The task is to find the thickness of a film with (010) faces at which Ca2ZrSnS6 (P2_1/c) has an electron affinity of 5.17 eV, to within 0.02 eV. The calculations use r2SCAN in VASP. Before these calculations, the structures had been relaxed with PBEsol, which is not the method used for the values here. The available settings are 3.5, 7, 10.5 and 14 Å, and no others can be used for a run.

At 7 Å, the starting point, the result is 4.59 eV. We are below the target and need a second point to find the direction. At 14 Å the result is 5.18 eV. That is within the tolerance, and the search ends here.